**Finding the biaxial strain in the (11-20) plane that gives IrTe2 (CdI2 type) a target mean nearest-neighbour distance**

The question here is at which biaxial strain in the (11-20) plane the mean nearest-neighbour distance of IrTe2 (CdI2 type) reaches 2.7051 Å, within 0.0007 Å. We answer it with rev-vdW-DF2 calculations in CP2K. The settings available for a run are -1.5, -0.75, 0, +0.75 and +1.5 %, and nothing in between.

The first run, at 0 %, gives 2.7029 Å.

The current result is too low. It is known that stretching a crystal usually moves its atoms apart, so the search continues with +0.75 %. This gives 2.7047 Å. This is within the tolerance of the target, so the search stops here.